We have 9 crystals that contain arsenic. We want one with a basal-plane phonon-limited electron mobility at 300 K of 2020.5 cm²/(V s), give or take 100.0 cm²/(V s). Each candidate is calculated in turn, using r2SCAN in VASP. The mobility also draws on other calculations: HSE06 bands from VASP, and GGA electron–phonon couplings from Quantum ESPRESSO. From earlier calculations, we have the following values of effective electron mass.

| candidate | electron mass (mₑ) |
|---|---|
| Al2BAsP2 (P3m1) | 0.20 |
| Al2BAs3 (P3m1) | 0.12 |
| Al2GaAs2P (I-4m2) | 0.34 |
| Al2InAs3 (P3m1) | 0.10 |
| Ga2AsP (R3m) | 0.13 |
| ZnAlAsSe (R3m) | 0.14 |
| AlIn2AsP2 (I-4m2) | 0.11 |
| Al2InAsP2 (P3m1) | 0.34 |
| Al2GaSbAs2 (I-4m2) | 0.20 |

Among crystals that contain arsenic, a larger effective electron mass mostly goes with a lower basal-plane phonon-limited electron mobility at 300 K. This guides our choice.

We start with Ga2AsP. The result is 1802.7 cm²/(V s). Since the value is too low, a crystal with a smaller effective electron mass is chosen next. This is AlIn2AsP2, with 0.11 mₑ, and it gives 2768.1 cm²/(V s). Above the target, so the next candidate should have a larger effective electron mass. Al2BAs3, at 0.12 mₑ, gives 2003.1 cm²/(V s). This crystal is the one we were looking for.